# Volume per atom of Zn12WMo (R-3m) as a function of biaxial strain in the (0001) plane

The aim is to find the biaxial strain in the (0001) plane at which Zn12WMo (R-3m) has a volume per atom of 15.9 Å³ within 0.1 Å³, using PBE calculations in GPAW. Runs are available only at -4.5, -3, -1.5 and 0 %.

The first run, at 0 %, gives 16.3 Å³. Because stretching a crystal usually gives it more volume, a value that is too high calls for a move toward -1.5 %. That run gives 15.9 Å³. This meets the target of 15.9 Å³ within the allowed deviation. No further runs are needed.